Biaxial strain in the (001) plane as a route to a target volume per atom in FeNi (P4/mmm)

Calculations with rSCAN in VASP 6.6.1 are used to find the biaxial strain in the (001) plane at which FeNi (P4/mmm) has a volume per atom of 11.21 Å³. A deviation of up to 0.02 Å³ is accepted. The search is limited to the settings -1, 0, +1 and +2 %, since runs are possible there and nowhere else.

The first run, at 0 %, gives 11.12 Å³. The current result is too low, and stretching a crystal usually gives it more volume. The search therefore continues with +2 %, which gives 11.34 Å³. A straight line through the last two points crosses the target at about +0.8 %. Of the available settings, +1 % is nearest. It gives 11.22 Å³. That lies within the tolerance around the target of 11.21 Å³. The search stops here.

For reference, the runs described so far are listed below in their original order.

| strain (%) | volume per atom (Å³) |
|---|---|
| 0 | 11.12 |
| 2 | 11.34 |
| 1 | 11.22 |